### Finding the biaxial strain in its plane that gives NbSeS (single layer) a chosen mean nearest-neighbour distance

This search uses r2SCAN in VASP to find the biaxial strain in its plane at which NbSeS (single layer) reaches a mean nearest-neighbour distance of 2.5362 Å within 0.0010 Å. The calculations can only be run at the following settings: 0, +1, +2 and +3 %.

Our first calculation is at +1 %. The result is 2.5270 Å.

The result so far is too low. Since stretching a crystal usually moves its atoms apart, the next setting should lie on the side that corrects this, so we ran +2 %, which gave 2.5358 Å. This meets the target within the tolerance, and the search stops here. All together, two runs were made.